For ZnO (wurtzite), the aim is to find the thickness of a film with (10-10) faces at which the electron affinity comes to 5.103 eV within 0.020 eV. Calculations with PBEsol, carried out in GPAW 26.7.0 with local orbitals, settle the matter. The calculations, however, can be carried out only at the settings 5.6, 8.4, 11.2 and 14 Å, and the answer must therefore be sought among these values.

The search opens with a run at 8.4 Å, which gives 4.885 eV.
As the result is too low and one run is not enough to tell the direction, we try 5.6 Å next, which gives 4.624 eV.
The last step went the wrong way, so the next run is made on the other side, at 11.2 Å. It gives 5.016 eV.
Moving on in the same direction, as the last step did not go far enough, we reach 14 Å, where the calculation gives 5.102 eV.
This meets the target 5.103 eV within the tolerance, which concludes the search after four runs.